In this section, the biaxial strain in the (0001) plane was sought at which the volume per atom of LaAlO3 (R-3c) reached 11.574 Å³ to within 0.040 Å³. The runs were made with PBE in SIESTA 5.4.2. Calculations could be performed at -2, -1, 0, +1 and +2 %, and at these settings alone.

Starting at 0 %, the calculation gave 11.215 Å³. So far the result had been too low. It is known that stretching a crystal usually gives it more volume. The search therefore moved to +1 %, and this gave 11.391 Å³. By a linear estimate through the last two points, the target lay at about +2.0 %. At +2 %, the nearest setting that could be used, the result was 11.571 Å³. This result met the target of 11.574 Å³ within the tolerance, which ended the search after three runs.

All calculations mentioned in this section appear below, listed in the sequence in which they were run.

| strain (%) | volume per atom (Å³) |
|---|---|
| 0 | 11.215 |
| 1 | 11.391 |
| 2 | 11.571 |